Calculations with PBEsol in VASP are used to find the biaxial strain in the (001) plane at which Zn3GaNi3Sb (Amm2) has an in-plane stress of 3.58 GPa, to within 0.30 GPa. No settings other than -2.4, -1.2, +1.2 and +2.4 % were considered in the runs.

Starting at −1.2 %, a value of −1.69 GPa is obtained. So far the value is too low. +2.4 % is tried next, since more stretching needs more tensile stress. It gives 3.41 GPa. The target of 3.58 GPa is met within the tolerance, and the search is stopped.